**Searching crystals of space group P3m1 for a target band gap**

Among 10 crystals of space group P3m1, we seek one whose band gap is 0.31 eV within 0.05 eV, calculating candidates one by one with PBEsol+D3(BJ) in GPAW 26.7.0. The calculations rest on structures relaxed earlier with PBEsol.

Known values of mean atomic mass for the candidates are as follows.

```
candidate,mean atomic mass (u)
Al3AsP2,36.30
ZnBeS2,34.63
CdHg3Se2S2,117.03
In3Sb2P,103.16
Al3Sb2P,59.24
Li2CuHgSb2,86.92
Ga3AsP2,57.67
ZnCdO2,52.45
Cu2Ag7Sn3,103.19
In3AsP2,80.22
```

The choice is guided by earlier results for crystals of space group P3m1: in these, a higher mean atomic mass mostly comes with a smaller band gap.

The first candidate is Li2CuHgSb2, with a band gap of 0.00 eV.

Since the result falls short of the target, the next choice is In3AsP2, whose mean atomic mass of 80.22 u is lower. It yields 0.17 eV.

This is too low, so a crystal with a lower mean atomic mass is next: Al3Sb2P, with 59.24 u. It gives 0.32 eV.

This crystal meets the target of 0.31 eV, so the search ends after three runs.